The goal here is to find the biaxial strain in the (100) plane at which Sc2TeS2 (Immm) has a phonon-limited hole mobility at 300 K of 116.88 cm²/(V s), within 2.00 cm²/(V s). We answer this with r2SCAN, using VASP. The mobility also draws on other calculations: HSE06 bands from VASP, and GGA electron–phonon couplings from Quantum ESPRESSO. Keep in mind that the settings are fixed in advance. Only 0, +1.5, +3 and +4.5 % can be used.

A first calculation at 0 % yields 148.19 cm²/(V s).

The first run was made at an extreme setting, and the result was above the target. This leaves settings on one side only. We therefore try +3 % next and obtain 115.68 cm²/(V s). This meets the tolerance, and the search finishes.